At which biaxial strain in the (001) plane does the maximum zone-centre phonon frequency without LO shift of InN (zinc blende) reach 461.94 cm⁻¹, within 1.00 cm⁻¹? Calculations with PBE in CP2K answer this. Calculations are available only at the following settings: -2.4, -1.6, -0.8 and 0 %.

The search begins at 0 %, with a result of 434.56 cm⁻¹.

Starting at an extreme setting gave a value below the target. The remaining candidates therefore all lie on one side, and −0.8 % is tried next. The result is 443.40 cm⁻¹.

The linear estimate from the last two runs is about −2.48 %. We take −2.4 %, the nearest setting available, and obtain 461.48 cm⁻¹.

With this value inside the tolerance, no further runs are needed.

The following table summarises each of these runs in the order in which they were made.

| strain (%) | max. phonon at Γ, no LO shift (cm⁻¹) |
|---|---|
| 0 | 434.56 |
| −0.8 | 443.40 |
| −2.4 | 461.48 |